For RuSn2 (I4/mcm), the biaxial strain in the (110) plane is sought at which an in-plane stress of −3.053 GPa is obtained, with a tolerance of 0.500 GPa. All runs were carried out with PBEsol in the unnamed code. The settings accessible to the calculations are restricted to -2, -1, +1 and +2 %.

The search is started at −2 %, which yields −5.727 GPa. It is known that more stretching needs more tensile stress. With the value so far too low, +1 % was therefore calculated next, giving 2.387 GPa. The straight line through the two latest values crosses the target at roughly −1.0 %. Accordingly, −1 % is chosen as the nearest available setting, and −2.720 GPa is obtained. This is within the tolerance of the target, −3.053 GPa, and the search was ended after three runs.